**Setting the band gap of MgCdSe2 (I-42d) by thickness of a film with (110) faces**

Target: a band gap of 2.365 eV ± 0.030 eV for MgCdSe2 (I-42d). Setting varied: thickness of a film with (110) faces. Method: r2SCAN in VASP. Before the property calculations, each structure was relaxed with PBEsol. Runs are available only at 4.2, 8.5, 12.7 and 17 Å.

The search starts at 8.5 Å, where the value is 2.578 eV. The result is above the target. To learn the direction, a run at 12.7 Å follows, which gives 2.442 eV.

The change was in the right direction but too small. Going further, to 17 Å, gives 2.363 eV. The value falls inside the tolerance, and the search ends here.